**Selecting a crystal by its minimum direct gap from among crystals of space group P2_1/m**

The task is to find, among 8 crystals of space group P2_1/m, a crystal with a minimum direct gap of 4.2 eV, within 0.1 eV. Candidates are calculated one after another with PBE0@PBE in GPAW. The geometries entering these calculations come from an earlier relaxation with rev-vdW-DF2.

The mean atomic mass is already known for each candidate and is listed below.

\begin{tabular}{lr}
\hline
candidate & mean atomic mass (u) \\
\hline
GeSnSeS & 76 \\
Pb3SO6 & 75 \\
Pb3SeO6 & 80 \\
WMoO6 & 47 \\
PbSeO3 & 67 \\
MoO3 & 36 \\
Pb3TeO6 & 85 \\
GeSnSe2 & 87 \\
\hline
\end{tabular}

Since earlier results for crystals of space group P2_1/m show that a higher mean atomic mass mostly comes with a smaller minimum direct gap, the candidates are chosen with this in mind.

For MoO3, taken first, the result is 5.0 eV.

This is too high, so a crystal with a higher mean atomic mass is chosen next: WMoO6, with a mean atomic mass of 47 u. It gives 4.2 eV.

This agrees with the target of 4.2 eV within the tolerance, which identifies the crystal sought after two runs.